The task is to find, among 9 point defects in crystals that contain oxygen, a crystal with a change in volume per atom of 1.474 %, to within 0.300 %. Each candidate is calculated separately with PBEsol in VASP. The following table gives the distance to the site's neighbours of the candidates, taken from earlier calculations.

| candidate | crystal structure | defect | mean distance to neighbours (Å) |
|---|---|---|---|
| Bi2SeO2 | I4/mmm | Gd-doped, cell of 25 atoms | 2.297 |
| SiGeO4 | P-42_1m | Al-doped, cell of 24 atoms | 1.883 |
| TaNb3Al4O16 | Immm | Sc-doped, cell of 24 atoms | 2.088 |
| Bi2SO2 | I4/mmm | Cl-doped, cell of 25 atoms | 2.737 |
| LaSO | Cmce | 25% N | 1.666 |
| Mg2ZrO4 | Imma | La-doped, cell of 28 atoms | 2.304 |
| LaTiNO2 | I2_12_12_1 | 12.5% Cl | 2.321 |
| HfTiNi2O6 | R3 | Cr-doped, cell of 40 atoms | 1.999 |
| Sc2TaNbO8 | P2 | Y-doped, cell of 24 atoms | 2.233 |

The search is guided by earlier results for point defects in crystals that contain oxygen: where the distance to the site's neighbours is larger, the change in volume per atom is mostly larger too.

The first candidate is Cl-doped Bi2SO2. Its change in volume per atom comes out as 6.729 %. We need a lower value and therefore a smaller distance to the site's neighbours. The next candidate, Gd-doped Bi2SeO2 (2.297 Å), yields −0.430 %. Drawing a straight line through the last two results gives a distance to the site's neighbours of about 2.414 Å for the target. Next, then, is LaTiNO2 with 12.5% Cl (2.321 Å), with 6.268 %. The result exceeds the target. We pick a crystal with a smaller distance to the site's neighbours, La-doped Mg2ZrO4 at 2.304 Å, and obtain 3.642 %. The search ends without a match. Based on the results so far and the search rule, the wanted crystal should have a distance to the site's neighbours between 2.297 Å and 2.304 Å, but none of the untried candidates falls in that range. The closest result came from Gd-doped Bi2SeO2, with −0.430 %.